Which of 10 crystals of three elements has an effective electron mass of 1.9 mₑ, within 0.1 mₑ? We calculate the effective electron mass for one candidate at a time, with r2SCAN in VASP.

The table lists the band gap of each candidate as obtained in earlier calculations.

```
candidate         band gap (eV)
SrAsH (R3m)                 1.0
K2PtCl6 (Fm-3m)             2.0
CsAu2Cl3 (Cmcm)             2.2
Ga4As3P (Amm2)              1.2
Zr3SiO8 (P-43m)             4.4
Al4InN5 (R-3m)              3.6
Al4SbP3 (P-43m)             0.9
HfMoO5 (Pm)                 1.3
Tl2SeBr6 (Fm-3m)            1.9
Al5InN6 (P3m1)              1.9
```

Among crystals of three elements, a larger band gap has mostly gone with a larger effective electron mass in earlier results, and the choice follows this.

The first candidate is SrAsH, with an effective electron mass of 0.4 mₑ. The value falls short, so we choose a larger band gap. Al4InN5, with 3.6 eV, gives 0.5 mₑ. Below target. The next candidate, Zr3SiO8, has a larger band gap of 4.4 eV and gives 3.1 mₑ. With all three runs done, the search has not reached its target of 1.9 mₑ. The band gap sought should fall between 3.6 eV and 4.4 eV, as the results and the search rule indicate, but the untried candidates all lie outside that range. The closest value, 3.1 mₑ, belongs to Zr3SiO8.